The aim of this part was to find the strain along [1-100] under uniaxial stress at which the minimum direct gap of WMoTe2S2 (P3m1) reached 1.89 eV, within 0.01 eV. To answer this, calculations were run with HSE06@PBE in GPAW 26.7.0. For the geometry, structures that had previously been relaxed with rev-vdW-DF2 were used. The only settings at which runs could be carried out were -1.6, -0.8, 0, +0.8 and +1.6 %.

The search began at +1.6 %, with a result of 1.80 eV. With the first result too low at the outermost setting, only one direction was left to search. I then ran 0 %, and it gave 1.86 eV.

A linear estimate from the last two runs put the target at about -0.80 %. The closest setting available was -0.8 %, and the run there gave 1.89 eV. This was within the tolerance of the target, so the search ended.